We have 14 crystals that contain indium and want the one whose band gap is 3.740 eV, within 0.200 eV. Each candidate gets its own HSE06 calculation in VASP 6.6.1, one after another. The starting point is a set of structures relaxed with PBEsol, a different method from the one behind these results. We already know the mean atomic mass of all the candidates:

| candidate | structure | mean atomic mass (u) |
|---|---|---|
| InBP2 | P-4m2 | 46.89 |
| Sc2InBiO6 | Cm | 50.97 |
| InBi | zinc blende | 161.90 |
| ScInO2 | P6_3/mmc | 47.94 |
| LaInO3 | Pnma | 60.35 |
| Ga2In4Sb3P3 | P3m1 | 88.08 |
| ScInO3 | R3m | 41.55 |
| In4SbAs3 | P-43m | 100.73 |
| Al3In2As3P2 | R3m | 59.73 |
| AlInBAs3 | Imm2 | 62.90 |
| Y2InCu3O6 | C2/m | 48.27 |
| Ga2In4As3P3 | Cm | 76.37 |
| ScInO3 | C2/m | 41.55 |
| ScAl4InN6 | Cm | 29.31 |

Earlier results for crystals that contain indium show that a higher mean atomic mass mostly goes with a smaller band gap, and we use that to pick the next candidate.

The first candidate is Al3In2As3P2, with a band gap of 1.686 eV. Since that is too low, ScAl4InN6, with a lower mean atomic mass of 29.31 u, is next. Result: 3.684 eV. That settles it: this crystal is the one we were looking for.